To find which of 9 lead-doped crystals reaches a substitution energy of 0.987 eV to within 0.200 eV, candidates were calculated in turn using PBEsol as implemented in VASP. The change in volume per atom of each candidate is known from earlier calculations and is listed in the following table.

| candidate | crystal structure | defect | change in volume (%) |
|---|---|---|---|
| ZrHfTi2N4 | I4/mmm | Pb-doped, cell of 32 atoms | 2.89 |
| Sr2SnS4 | Ama2 | Pb-doped, cell of 28 atoms | 0.46 |
| GaInTe2 | R-3m | Pb-doped, cell of 28 atoms | 1.30 |
| Al2GaInN4 | P-42m | Pb-doped, cell of 32 atoms | 3.50 |
| AlPd | CsCl type | Pb-doped, cell of 32 atoms | 2.66 |
| Li2TaNbO6 | R3 | Pb-doped, cell of 40 atoms | 5.62 |
| LaAlSi | I4_1md | Pb-doped, cell of 30 atoms | 2.08 |
| Al6Ga | R-3m | Pb-doped, cell of 28 atoms | 3.77 |
| TlPt5Si | P4/mmm | Pb-doped, +2.25% biaxial strain in the (001) plane, cell of 28 atoms | 0.19 |

In earlier results for lead-doped crystals, the change in volume per atom and the substitution energy mostly rise together, and this relation guided which candidate came next. The initial candidate, Pb-doped AlPd, has a calculated substitution energy of 2.488 eV. The result lies above the target, and the search moves to a smaller change in volume per atom. For Pb-doped LaAlSi (2.08 %) the calculation yields 1.098 eV. This crystal is therefore the one that was sought, and the search ended there.